I looked for the strain along [1-100] under uniaxial stress at which the band gap of BN (P-6m2) reaches 5.33 eV, within 0.01 eV, by calculating it with HLE16 in VASP. The structures used here are those obtained from an earlier relaxation with r2SCAN+rVV10. Only 0, +1, +2 and +3 % can be used as settings.

At +2 %, the first calculation yields 5.24 eV.

The value is too low. Since one run alone does not indicate the direction, I tried +1 % next and obtained 5.29 eV.

A linear estimate from the last two points gives about +0.2 %, so I chose the nearest available setting, 0 %. This yields 5.32 eV.

The value is within the tolerance, so the search was complete after three runs.